The longitudinal speed of sound of crystals of space group Cm and the search for a target value

Here 13 crystals of space group Cm are screened for a longitudinal speed of sound of 4.886 km/s, within 0.200 km/s. The longitudinal speed of sound of each candidate is computed separately with PET-MAD-S 1.6 in UPET. The mean nearest-neighbour distance of each candidate is known from earlier calculations. The following table lists these values.

| candidate | mean nearest-neighbour distance (Å) |
|---|---|
| Ba4CdSnAs4 | 2.9427 |
| Ga3In3Sb5As | 2.6221 |
| Al2GaIn3As3N3 | 2.1072 |
| Si5Ge4PbC2 | 2.1350 |
| B8PN7 | 1.5768 |
| Al2GaPN2 | 1.9864 |
| Hf2Ti2SeS7 | 2.4555 |
| Zn6Cd2SeS7 | 2.3674 |
| AlGaS3 | 2.2919 |
| W2MoSi5Ge | 2.5827 |
| Ge3Sn2 | 2.5429 |
| Cd2PbTe2Se | 2.7761 |
| Nb2AsP | 2.5560 |

Among crystals of space group Cm, a larger mean nearest-neighbour distance mostly goes with a lower longitudinal speed of sound, as earlier results show. The search uses this to choose the next candidate.

1. The first candidate is Si5Ge4PbC2. Its longitudinal speed of sound comes out as 5.803 km/s.
2. Since the result is too high, AlGaS3 is chosen next for its larger mean nearest-neighbour distance of 2.2919 Å. It yields 6.132 km/s.
3. The rule of thumb fails for AlGaS3, whose result moved away from the target. The mean nearest-neighbour distance does not determine everything. Since the result is too high, Hf2Ti2SeS7 is chosen next for its larger mean nearest-neighbour distance of 2.4555 Å. It yields 4.237 km/s.
4. A straight line through the last two points indicates a mean nearest-neighbour distance of about 2.3995 Å, and Zn6Cd2SeS7, whose mean nearest-neighbour distance of 2.3674 Å is the nearest among the rest, returns 4.790 km/s.

The result meets the target of 4.886 km/s within the tolerance. This crystal is the one sought, and the search ends after four runs.